### Searching crystals of four elements for a set minimum direct gap

We searched 14 crystals of four elements for a minimum direct gap of 3.744 eV within 0.200 eV, running HSE06@PBE in GPAW 26.7.0 on one candidate at a time. Before these calculations, the crystal structures were relaxed with PBEsol.

The table gives the mean atomic mass of each candidate, known in advance.

| candidate | structure | mean atomic mass (u) |
|---|---|---|
| NaLiAl2S4 | C222_1 | 27 |
| HfCdAs2O8 | I-4m2 | 47 |
| CsLaNb2O7 | P4/mmm | 52 |
| Ga2Sb2As3P | Pm | 80 |
| NaSbTeSe | R3m | 88 |
| Ga2B2PN3 | P3m1 | 29 |
| InPb2SbO6 | P4/mmm | 75 |
| Ba2TaGaO6 | Fm-3m | 62 |
| ZrHfSiO6 | P2 | 44 |
| Ca2BiSbO6 | C2/m | 51 |
| MgZn3Hg2S6 | Cm | 68 |
| AlIn2SbP2 | Imm2 | 73 |
| Sr2MgB2S6 | C2/m | 38 |
| AlGaIn4P6 | P3m1 | 62 |

In earlier results for crystals of four elements, the minimum direct gap was mostly smaller when the mean atomic mass was higher. The candidates were chosen with this in mind.

For the first candidate, MgZn3Hg2S6, the minimum direct gap came out as 1.960 eV. Since the result was too low, we chose Ca2BiSbO6, with a lower mean atomic mass of 51 u. It gave 3.913 eV. That matched the target of 3.744 eV, so the search stopped after two runs.